Which biaxial strain in its plane yields an ionisation energy of 5.955 eV (within 0.010 eV) for Al2SeS (single layer)? We answer with PBEsol calculations in the unnamed code. Only 0, +1.5, +3 and +6 % are available as settings for the runs.

We begin with +6 %. The result is 5.750 eV. The first run uses the extreme setting and gives a value that is too low. Only settings on one side remain, so the search moves to +1.5 %, which gives 5.960 eV. That is close enough to the target 5.955 eV, and the search ends. It takes two runs in total. An interpolation between the runs gives about +1.61 % for exactly 5.955 eV.